## Searching crystals of space group P4/mmm that contain oxygen for a target Young's modulus

The question is which of 13 crystals of space group P4/mmm that contain oxygen has a Young's modulus of 226.22 GPa, within 8.00 GPa. The Young's modulus is calculated with MACE-MPA-0 in MACE, one candidate at a time. For reference, the table gives the mean nearest-neighbour distance of all candidates. The numbers are from earlier calculations.

```
candidate,mean nearest-neighbour distance (Å)
CaZrAl2O6,1.9821
La2MgGeO6,2.0573
NbAlPb2O6,2.1176
CaTiAl2O6,1.9632
La2ScAlO6,2.0859
Ba4Sn5PbO15,2.2538
CaHfAl2O6,1.9807
SrZnO2,2.4064
MoSO6,1.7071
Ca4AsPO,2.5702
BaNb2PbO6,2.2368
BaPbO2,2.6897
Sr3HfSn2O9,2.2226
```

For crystals of space group P4/mmm that contain oxygen, earlier data link mean nearest-neighbour distance and Young's modulus in opposite directions. A larger mean nearest-neighbour distance mostly comes with a lower Young's modulus. The search follows this link.

The search starts with Ba4Sn5PbO15. The result is 203.99 GPa. This lies below the target. Next is Sr3HfSn2O9, whose mean nearest-neighbour distance is smaller, at 2.2226 Å. Its result is 222.91 GPa. This crystal meets the target. No further candidates were checked.